Among 11 crystals of four elements, the aim was to find one with an elastic constant C11 of 357.72 GPa, within 20.00 GPa. Each candidate was calculated separately with PET-MAD-S 1.6 in UPET 0.3.1.

From earlier calculations, the mean nearest-neighbour distance of every candidate was already known. These values are listed below.

```
candidate   structure  mean nearest-neighbour distance (Å)
In2CuBiSe2      I-4m2                               2.5985
Ga2In2Sb3P        R3m                               2.6340
MgBeCd2Te4       P3m1                               2.6778
TaW2MoN4         P3m1                               2.1597
TiW2CN2         P-6m2                               2.1612
AlGa4As4N         R3m                               2.2922
LuScInN3         I4mm                               2.2677
LaMg2Te3F       P-6m2                               2.8291
SrAlS2F        P4/mmm                               2.3395
CdHgC2N4         R-3m                               1.5201
Na2VBiO6           R3                               1.9936
```

Among crystals of four elements, a larger mean nearest-neighbour distance had mostly come with a lower elastic constant C11 in earlier results, so this trend was followed when picking candidates. First, TaW2MoN4 was calculated, giving an elastic constant C11 of 504.19 GPa. Because the result was too high, the search turned to a larger mean nearest-neighbour distance. In2CuBiSe2, with a mean nearest-neighbour distance of 2.5985 Å, gave 80.46 GPa. The last two results, joined by a straight line, pointed to a mean nearest-neighbour distance of about 2.3114 Å. The next candidate was therefore AlGa4As4N, with 2.2922 Å, and it gave 102.54 GPa. This was too low, so a crystal with a smaller mean nearest-neighbour distance was chosen next: TiW2CN2, whose mean nearest-neighbour distance was 2.1612 Å. It gave 499.25 GPa. A linear estimate from the last two results placed the target at a mean nearest-neighbour distance of about 2.2079 Å. The nearest candidate left was LuScInN3 (2.2677 Å), which gave 366.95 GPa. The result was within the tolerance, so this crystal was the one looked for.